## Finding the strain along [100] under uniaxial stress that gives ZrHfO4 (Pc) a chosen uniaxial stress

For ZrHfO4 (Pc) we are looking for the strain along [100] under uniaxial stress that gives a uniaxial stress of -0.942 GPa, with a tolerance of 0.200 GPa. The calculations use MACE-MPA-0+D3(BJ) in MACE 0.3.16. The list of possible settings is short: -1, -0.5, +0.5 and +1 %. Nothing outside that list can be run.

We begin at +0.5 %, which gives 0.996 GPa. The value so far is too high. We know that more stretching needs more tensile stress, so the next setting should be on the side this points to. That is -1 %, and it gives -1.861 GPa. The linear estimate from the last two runs is about -0.52 %. We take -0.5 %, the nearest setting we have, which gives -0.951 GPa. This result is close enough to the target of -0.942 GPa, which ends the search.